**Tuning Ga5Sb4As (Cm) to a wanted band gap by varying the share of Ga replaced by Al**

At what share of Ga replaced by Al does Ga5Sb4As (Cm) reach a band gap of 0.61 eV, to within 0.04 eV? Calculations with r2SCAN in VASP can settle this. The choice is limited to 20, 60, 80 and 100 %, so any answer has to be one of those.

I started at 60 %, which gives 0.90 eV.

Too high, but a single run doesn't show the trend. A second run at 20 % gives 0.59 eV.

This is within tolerance. The answer is 20 %, giving 0.59 eV, found after two runs.